We look for a c-axis thermal expansion coefficient at 300 K of 5 ×10⁻⁶/K, within 1 ×10⁻⁶/K, among 10 crystals that contain tellurium, calculating one candidate at a time with PBEsol in Quantum ESPRESSO. We start from the bulk modulus values of the candidates, which come from earlier calculations:

| candidate | bulk modulus (GPa) |
|---|---|
| HgCdTe2 (P3m1) | 41.6 |
| CsYTe2 (R-3m) | 29.6 |
| GeTe (R3m) | 44.2 |
| LiYTe2 (R-3m) | 36.4 |
| RbYTe2 (R-3m) | 30.0 |
| MgCdTe2 (P3m1) | 38.7 |
| RbAuTe (P6_3/mmc) | 31.6 |
| RhTe (NiAs type) | 146.2 |
| NiTe (NiAs type) | 120.6 |
| YTe (WC type) | 67.0 |

Earlier results show a rule for crystals that contain tellurium: if the bulk modulus is higher, the c-axis thermal expansion coefficient at 300 K is mostly smaller. The choice follows this rule. First comes CsYTe2: 20 ×10⁻⁶/K. To come down, we choose YTe, whose bulk modulus is higher, at 67.0 GPa. Its result is 11 ×10⁻⁶/K. This lies above the target. A crystal with a higher bulk modulus comes next, namely NiTe (120.6 GPa), and the result is 16 ×10⁻⁶/K. This is a step in the wrong direction: NiTe breaks the rule of thumb. More than bulk modulus matters here, and we keep looking. Since the value is too high, the next candidate has a higher bulk modulus: RhTe with 146.2 GPa, giving 4 ×10⁻⁶/K. This is the crystal we were looking for.